# Search over biaxial strain in the (0001) plane for a target volume per atom of TiMoN2 (P-3m1)

The target was a volume per atom of 10.05 Å³, within 0.01 Å³, for TiMoN2 (P-3m1), to be reached by choosing the biaxial strain in the (0001) plane. The calculations were done with r2SCAN in VASP. Runs were possible only at 0, +0.5, +1 and +1.5 %.

At 0 %, the first result was 9.83 Å³. At this point the result was too low. It is known that stretching a crystal usually gives it more volume, so the search moved to +1 %. This gave 9.98 Å³. A straight line through the last two runs reached the target at about +1.47 %. The nearest available setting was +1.5 %, which gave 10.05 Å³. That value was close enough to 10.05 Å³, and the search stopped there, having taken three runs.